Share of K replaced by Rb and the volume per atom of KF (rock salt)

The question addressed here is at which share of K replaced by Rb the volume per atom of KF (rock salt) comes to 19.9 Å³, allowing a deviation of 0.2 Å³. Calculations with PBEsol, run in Quantum ESPRESSO 7.5, are used to answer it. The settings available for runs are 0, 25, 50, 75 and 100 %, and each run uses exactly one of them.

The first run, at 100 %, gives 22.1 Å³. The search began at one end of the settings, where the result turned out too high. Only one direction was left open after that, and the following run, at 75 %, gave 21.3 Å³. A straight line through the last two runs reaches the target at about 31 %. The nearest available setting is 25 %, and the run there gives 19.5 Å³. With the target enclosed by the runs at 25 % and 75 %, the search continues at 50 %, a setting between them, where the result is 20.4 Å³. Although the target of 19.9 Å³ lies between the results of 25 % and 50 %, which are neighbours among the available settings, neither result is within the tolerance, so no setting was found. Of the two, 25 % is closer, at 19.5 Å³, and a straight line through both results reaches the target near 36 %.